At what strain along [100] under uniaxial stress does the density of CoNiSiGe (P2_1) reach 7.56 g/cm³, within 0.01 g/cm³? Calculations with PET-OMat-S in UPET were used to find out. Calculations are available only at the following settings: -2.4, -1.2, 0, +1.2 and +2.4 %.

The first run, at +2.4 %, gives 7.53 g/cm³. The value so far is too low. Since stretching a crystal usually lowers its density, the next setting to try is 0 %, which gives 7.58 g/cm³. A straight-line estimate through the last two runs lands at about +1.0 %. Since +1.2 % is the nearest available setting, that was run next, giving 7.56 g/cm³. This is within the tolerance of the target, so the search stops here after three runs.